Goal: find the share of O replaced by S that gives YAuO2 (R-3m) a volume per atom of 16.399 Å³, to within 0.500 Å³. Each run is a PBEsol calculation in GPAW 26.7.0. Calculations exist for 0, 50, 75 and 100 % and for no other settings.

At 50 %, the first run gives 20.051 Å³. This is too high. One run does not show which way to go, so we try 75 %. It gives 20.680 Å³. Wrong direction. We switch to the other side, at 0 %, and obtain 16.200 Å³. That matches 16.399 Å³ within the tolerance, and the search is done. An interpolation between runs puts exactly 16.399 Å³ at about 2.6 %.

The runs appear below in the order in which they were done.

| share replaced (%) | volume per atom (Å³) |
|---|---|
| 50 | 20.051 |
| 75 | 20.680 |
| 0 | 16.200 |